HgZnTe2 (P3m1): the biaxial strain in the (0001) plane required for a given in-plane stress

It was to be found at which biaxial strain in the (0001) plane the in-plane stress of HgZnTe2 (P3m1) comes to 0.5 GPa, within 0.1 GPa. For this, calculations were run with PBE in VASP 6.6.1. Runs can only be carried out at the following settings: -1.5, -0.75, +0.75 and +1.5 %.

A first run was made at +1.5 % and gave 1.0 GPa. Because the result so far was too high and more stretching needs more tensile stress, +0.75 % was chosen next. It gave 0.5 GPa. The target of 0.5 GPa is met within the tolerance, so no further runs were needed.